Using PBEsol in VASP, we will calculate the band gap of 12 crystals that contain bromine one by one until we find one at 2.201 eV, allowing a deviation of 0.200 eV.

Earlier calculations give the formation energy of each candidate, listed in the table below.

| candidate | structure | formation energy (eV/atom) |
|---|---|---|
| CsRbAl2BrCl5 | Imm2 | -1.52 |
| CsSrBr2Cl | Pm | -2.20 |
| Cs4Br3Cl | Im-3m | -1.92 |
| RbInBrCl | P4mm | -1.29 |
| Ca4IBr7 | Cm | -2.13 |
| GaAuBrN | R3m | 0.15 |
| K3LaBr6 | Fm-3m | -1.88 |
| BaSrFe4P3Br3 | Amm2 | -0.65 |
| Cs2InAgBr6 | Fm-3m | -1.29 |
| AuSbAsBr | R3m | -0.04 |
| Cs12Br5Cl3O2 | R32 | -1.72 |
| AlSnBrN2 | I-4m2 | -0.25 |

Since earlier results for crystals that contain bromine show that a higher formation energy mostly comes with a smaller band gap, the formation energy gives us a hint about where to look.

Starting with Cs4Br3Cl, the calculation yields 4.543 eV. That is too high, so next is a crystal with a higher formation energy: BaSrFe4P3Br3, at -0.65 eV/atom. It gives 0.000 eV. This is too low, so a crystal with a lower formation energy is taken next: Cs12Br5Cl3O2, with -1.72 eV/atom. It gives 2.093 eV. This crystal matches the target, which ends the search after three runs.